At which biaxial strain in the (0001) plane does CsLuS2 (P6_3/mmc) reach a strain normal to the plane of -0.91 %, within 0.20 %? We determine this by PBEsol calculations with GPAW. The runs can only be carried out at the following settings: -3, -1.5, +1.5 and +3 %.

The first run, at +3 %, gives -1.64 %. Known from physics: a crystal that is stretched in a plane usually gets thinner across it. With the current value too low, the search moves to +1.5 % and obtains -0.81 %. The result is within the tolerance, which completes the search. In total we made two runs. By interpolation between the runs, the setting for exactly -0.91 % is about +1.68 %.